At which number of layers does the band gap of SnS2 (CdI2 type) reach 2.311 eV, within 0.010 eV? We answer this with HSE06@PBE calculations in GPAW. The relaxed structures come from PBE+D3(BJ). The search is limited to 1, 2, 3 and 5 layers. Runs at other settings are not possible.

At 1 layer, the first run gives 2.372 eV. The first run used an end setting and gave a value that was too high. Only settings on one side remain. The next is 2 layers, which gives 2.307 eV. That matches 2.311 eV within the tolerance, and the search is done.